Among 13 crystals of space group I4/mmm, we look for a density of 3.781 g/cm³, to within 0.400 g/cm³, running CHGNet 0.3.0 in the chgnet package for one candidate after another. The table below lists the mean atomic mass of each candidate, which is already known.

```
candidate	mean atomic mass (u)
NdRh2Si2	81
Au	197
YIr2Si2	106
Ca2GeO4	31
BaCu2Se2	84
TaPd3	125
BaCo2As2	81
In2CdF4	60
La2NiO4	57
Cu2Pd	78
VAl3	33
Sr2IrO4	62
Ba2SnO4	65
```

The choice is guided by earlier results for crystals of space group I4/mmm: where the mean atomic mass is higher, the density is mostly higher too.

The first candidate is Au, and its density comes out as 17.980 g/cm³. That is too high, so a crystal with a lower mean atomic mass is next: VAl3, whose mean atomic mass is 33 u. It gives 3.704 g/cm³. With a result matching 3.781 g/cm³, this crystal is the one looked for. It took two runs.